### Dependence of the mean nearest-neighbour distance of In2AsP (P-4m2) on shear strain between [110] and [001]

The target is a mean nearest-neighbour distance of 2.617 Å for In2AsP (P-4m2), to within 0.001 Å. The setting varied is shear strain between [110] and [001], and each run uses MACE-MPA-0 in MACE 0.3.16. The data cover the settings 0, +1.5, +3 and +4.5 % and no others.

A first calculation at +4.5 % returns 2.605 Å. Too low a value at the very first setting, which lies at one end of the range, leaves settings on one side only. Of these, +3 % is tried next and gives 2.609 Å.

Drawing a straight line through the two latest results puts the target near 0.0 %. At 0 %, the nearest setting, the result is 2.616 Å. With that, the result lies within the tolerance, and the search stops after three runs.